Among 11 crystals of three elements, one with a Debye temperature of 196 K is wanted. Results within 8 K count as a match. The Debye temperature comes from rev-vdW-DF2 calculations in VASP 6.6.1, done for one candidate after another. Earlier calculations provide the volume per atom of all candidates. These values are listed below.

<table>
<tr><th>candidate</th><th>volume per atom (Å³)</th></tr>
<tr><td>HfPtSi (half-Heusler)</td><td>18.67</td></tr>
<tr><td>CsLiSe (P4/nmm)</td><td>28.55</td></tr>
<tr><td>Sr2MgS3 (P-3m1)</td><td>23.73</td></tr>
<tr><td>FeRu2Sn (Heusler)</td><td>14.79</td></tr>
<tr><td>Ga2SeS (Cm)</td><td>23.16</td></tr>
<tr><td>Ge3Te2Se (P3m1)</td><td>25.97</td></tr>
<tr><td>ScPdSb (half-Heusler)</td><td>21.23</td></tr>
<tr><td>ScNiSb (half-Heusler)</td><td>18.73</td></tr>
<tr><td>B3PN2 (Cm)</td><td>9.65</td></tr>
<tr><td>Ta3AlC (Pm-3m)</td><td>15.62</td></tr>
<tr><td>MgPb2S3 (P-3m1)</td><td>23.39</td></tr>
</table>

We use a trend to guide the search. For crystals of three elements, earlier results link a larger volume per atom to a lower Debye temperature in most cases.

The first crystal to be calculated is HfPtSi. It gives 296 K.

This is too high. The next choice is ScPdSb, which has a larger volume per atom of 21.23 Å³. Its result is 308 K.

For ScPdSb, the value went further from the target. This does not fit the rule of thumb. The volume per atom alone does not decide the result. I continued the search. Since the value is too high, the search moves to a larger volume per atom. The next candidate is Sr2MgS3, with 23.73 Å³. It gives 358 K.

Against the rule of thumb, Sr2MgS3 moved the result away from the target. This shows that the volume per atom is not all that counts. The search is not finished yet. Since the value is too high, the search moves to a larger volume per atom. The next candidate is CsLiSe, with 28.55 Å³. It gives 191 K.

This crystal meets the target. No further candidates need to be checked.